# The strain normal to the plane of MgTe2 (Pa-3) as a function of biaxial strain in the (111) plane

Our task is to find the biaxial strain in the (111) plane that brings the strain normal to the plane of MgTe2 (Pa-3) to 0.529 %, within 0.100 %. Each trial is a calculation with PET-OMat-S+D3(BJ), run in UPET. The choice is restricted. Runs are possible at -1.5, -0.75, +0.75 and +1.5 %, and not at values in between.

The search begins at −1.5 %, and this run gives 1.021 %. Here the result is too high. Since a crystal that is stretched in a plane usually gets thinner across it, we can tell where to look rather than guess. The next run uses +0.75 %, and it yields −0.521 %. A straight line through the last two runs reaches the target at about −0.78 %. The nearest available setting is −0.75 %, which gives 0.490 %. The result lies within the tolerance, so no further runs are needed.

All runs mentioned above are shown in the table below. Their order follows the order of the work.

```
strain (%)  normal strain (%)
−1.5                    1.021
0.75                   −0.521
−0.75                   0.490
```